Which of 11 crystals that contain germanium has a maximum zone-centre phonon frequency without LO shift of 733.1 cm⁻¹, within 20.0 cm⁻¹? We calculate the maximum zone-centre phonon frequency without LO shift with PBE+D3(BJ) in CP2K 2026.2, one candidate at a time. From earlier calculations, each candidate has the following mean nearest-neighbour distance:

```
candidate  structure  mean nearest-neighbour distance (Å)
ZnGeN2           R3m                               1.8872
Ba5Ge3H       I4/mcm                               2.8405
GeSn2Se6        C2/m                               2.6533
GeSn            Pmma                               2.6155
GePb4C3        P-4m2                               2.3932
GeSeS           P3m1                               2.4903
Ge3Pb           P3m1                               2.5564
Ge3Sn           P3m1                               2.5401
SiGeO4          Cmmm                               1.8158
Si4GeC3        P-43m                               1.9889
CdGeCl6           R3                               2.3786
```

Earlier results on crystals that contain germanium point to a trend: where the mean nearest-neighbour distance is larger, the maximum zone-centre phonon frequency without LO shift is mostly lower. This trend guides the choice. We start with Si4GeC3, whose maximum zone-centre phonon frequency without LO shift comes out at 658.3 cm⁻¹. Too low. A smaller mean nearest-neighbour distance should help, so we try ZnGeN2 (1.8872 Å) and get 738.7 cm⁻¹. The search ends at ZnGeN2: it gives 738.7 cm⁻¹, close enough to 733.1 cm⁻¹.